Strain along [001] under uniaxial stress as a control parameter for the mean nearest-neighbour distance of Al2CoRu (P4/mmm)

For Al2CoRu (P4/mmm), the strain along [001] under uniaxial stress required to bring the mean nearest-neighbour distance to 2.513 Å, within 0.001 Å, was established by a series of PBEsol calculations with GPAW 26.7.0. Runs can be performed only at the settings -3, -1.5, 0, +1.5 and +3 %, and no intermediate values are accessible.

A value of 2.510 Å resulted from the initial run at 0 %. The value obtained so far was too low. Since stretching a crystal usually moves its atoms apart, the search moved to +1.5 %, which gave 2.513 Å. Agreement within the tolerance was thereby reached after two runs, and the search was ended.